Adjusting biaxial strain in the (100) plane to reach a set minimum direct gap for YBiSeO2 (Cmcm)

Calculations with HSE06 in the unnamed code serve to determine the biaxial strain in the (100) plane at which YBiSeO2 (Cmcm) reaches a minimum direct gap of 2.72 eV, within 0.02 eV. Calculations can be carried out only at the following settings: -1.2, 0, +1.2 and +2.4 %.

The search starts at 0 %, which gives 2.84 eV. This is too high, and one run does not show which way to go, so a second run is made at −1.2 %. It gives 2.90 eV. The last two runs, joined by a straight line, put the target near +2.4 %. +2.4 % is the closest available setting and gives 2.58 eV. Next, a linear estimate through the last two runs gives about +0.8 %, so the run is made at +1.2 %, the nearest available. It gives 2.71 eV. This is within the tolerance of the target, and the search ends.